The question here is at which biaxial strain in its plane the mean nearest-neighbour distance of HfVS4 (single layer) reaches 2.413 Å, within 0.001 Å, and we answer it with PBEsol calculations in VASP. The calculations can only be carried out at 0, +1, +2 and +4 %, so the answer has to come from among these settings.

At 0 %, the first calculation yields 2.401 Å. Our current value is too low. Physics points the way here: stretching a crystal usually moves its atoms apart. Following that, we moved to +1 % and obtained 2.407 Å. The linear estimate from the last two runs is about +2.0 %. The closest setting we can use is +2 %, which yields 2.414 Å. This lies within the tolerance of the target, so the search ends here, after three runs.